# Locating the strain along [010] under uniaxial stress at which NaLiW2O4 (C2/m) reaches a target volume per atom

We want to find the strain along [010] under uniaxial stress at which NaLiW2O4 (C2/m) has a volume per atom of 10.102 Å³, give or take 0.020 Å³. The runs use PBEsol in SIESTA. Keep in mind that calculations can be run only at 0, +1.5, +3 and +4.5 %, so the answer has to be one of these settings.

A first run at +3 % yields 10.138 Å³. The result so far is too high, and stretching a crystal usually gives it more volume. On that basis the search continues with 0 %, which returns 9.981 Å³. With the target between the values at 0 % and +3 %, we choose +1.5 % next and obtain 10.059 Å³. The search ends without a match. The target of 10.102 Å³ falls between the results for +1.5 % and +3 %, which are neighbours among the available settings, yet both miss it by more than the tolerance. Of the two, +3 % comes closest at 10.138 Å³. Interpolating linearly, the target would be reached at about +2.3 %.